We ask at which share of N replaced by C the mean nearest-neighbour distance of HfN (rock salt) reaches 2.2445 Å, within 0.0030 Å. PBEsol calculations in VASP answer this. Calculations are available only at 0, 33.3, 66.7 and 100 %.

The search begins at 33.3 %, with a result of 2.2565 Å. Too high so far. With one run, the way is unclear. We test 0 %, which gives 2.2442 Å.

With 2.2442 Å at 0 %, the target of 2.2445 Å is met after two runs. An interpolation between the runs places exactly 2.2445 Å at about 0.8 %.